We look for the biaxial strain in the (110) plane at which KNbO3 (P4mm) has a strain normal to the plane of -1.2 %. A deviation of up to 0.1 % is accepted. Each run is an r2SCAN calculation with VASP. Runs can be done at -2, -1, +1 and +2 % and nowhere else. Any answer has to come from one of these settings.

The first run, at -2 %, gives 1.3 %. So far the result is too high. From physics, a crystal that is stretched in a plane usually gets thinner across it. The next setting is chosen on the side this points to. -1 % gives 0.6 %. Drawing a straight line through the last two results gives about +1.6 %. The next run is at +2 %, the nearest option. The result is -1.2 %. The target is met at +2 %, which gives -1.2 %. The search took three runs.